The target was a lattice parameter a of 4.116 Å for Ba2TaInO6 (P4/mmm), with a tolerance of 0.003 Å, and the setting to find was the share of Ba replaced by Sr. All runs used MACE-MPA-0 in MACE. The set of settings open to calculation was 0, 25, 50, 75 and 100 %, and nothing else.

My first run was at 25 %. It gave 4.165 Å. Too high, and one point was not enough to know the direction. A second run at 50 % gave 4.151 Å. The result had moved toward the target without reaching it, so I pushed on to 75 % and got 4.134 Å. The last step had gone the right way but not far enough, so the next run was at 100 %, further on. It gave 4.118 Å. That matched the target of 4.116 Å within the tolerance, so I stopped.